Target: a strain normal to the plane of -1.346 % for Si3Ge2Sn (P3m1), within 0.100 %. The setting varied is biaxial strain in the (10-10) plane, and each run is carried out with PBE in SIESTA. Calculations can be carried out only at -2.4, -1.2, +1.2 and +2.4 %, so any answer is restricted to these settings.

The first run, at -1.2 %, gives 0.699 %. At this point the result is too high. It is known that a crystal that is stretched in a plane usually gets thinner across it, so the search moves to +2.4 %, obtaining -1.357 %. The result is close enough to -1.346 %, and the search stops here after two runs.